Finding the biaxial strain in the (001) plane that gives SiGeSn2O8 (Pm) the wanted volume per atom

At which biaxial strain in the (001) plane does the volume per atom of SiGeSn2O8 (Pm) reach 10.780 Å³, within 0.007 Å³? We answer this with calculations using MACE-MPA-0 in MACE 0.3.16. Only the settings 0, +0.5, +1 and +1.5 % can be used for the runs, so we have to pick from this list.

The first run, at 0 %, gives 10.681 Å³. Our result is too low, so we need to move the setting. We know that stretching a crystal usually gives it more volume. That points us to +0.5 %, which gives 10.731 Å³.

Following a straight line through the last two runs, the target should be at about +0.99 %. So we try +1 %, the nearest available setting, and get 10.779 Å³. That is close enough to the target of 10.780 Å³, so the search stops here after three runs.